### Screening crystals of three elements for a chosen maximum zone-centre phonon frequency without LO shift

There are 9 crystals of three elements to choose from. We want a maximum zone-centre phonon frequency without LO shift of 568.50 cm⁻¹, with a tolerance of 10.00 cm⁻¹. SIESTA computes one candidate at a time with PBEsol+D3(BJ).

The mean nearest-neighbour distance of every candidate is known from earlier calculations. It is shown below.

| candidate | mean nearest-neighbour distance (Å) |
|---|---|
| ZnSnO3 (R32) | 2.03 |
| Ca2MgO3 (P-3m1) | 2.26 |
| Mg2SeS (R-3m) | 2.62 |
| ZnSnO2 (P2_1/m) | 2.04 |
| In2SeS (R3m) | 2.59 |
| Ga2AsP (R3m) | 2.37 |
| GaAlSb2 (P-4m2) | 2.64 |
| GaInN2 (P3m1) | 1.99 |
| Al2AsP (R3m) | 2.38 |

The choice rests on earlier results for crystals of three elements. There, a larger mean nearest-neighbour distance mostly comes with a lower maximum zone-centre phonon frequency without LO shift.

Ga2AsP is calculated first. Its maximum zone-centre phonon frequency without LO shift is 365.89 cm⁻¹.

The result lies below the target. So we move to a smaller mean nearest-neighbour distance. GaInN2, with 1.99 Å, gives 664.56 cm⁻¹.

A linear estimate asks for a mean nearest-neighbour distance of about 2.11 Å. Of the remaining crystals, ZnSnO2 is nearest, with 2.04 Å. This gives 573.23 cm⁻¹.

This crystal is the one we were looking for. The search ends.